Using SIESTA with RPBE, we search for the biaxial strain in the (10-10) plane at which the effective electron mass of Si3N4 (P31c) equals 0.797 mₑ to within 0.005 mₑ. Before these calculations, the structures were relaxed with a different method, PBE. Keep in mind that runs are possible at 0, +0.8, +1.6 and +2.4 % and at no other settings.

At 0 %, the first calculation yields 0.699 mₑ.

Since the first run sat at an extreme setting and gave too low a value, only one direction is left to search. The next run used +1.6 %. It gave 0.754 mₑ.

If we draw a straight line through the last two results, it meets the target near +2.85 %. We therefore run at +2.4 %, the closest available setting, and obtain 0.794 mₑ.

The result is within the tolerance of the target value, so no further runs are needed. In total the search took three runs.

To close, the runs are set out below in the sequence in which they were done.

\begin{tabular}{lr}
\hline
strain (\%) & electron mass (mₑ) \\
\hline
0 & 0.699 \\
1.6 & 0.754 \\
2.4 & 0.794 \\
\hline
\end{tabular}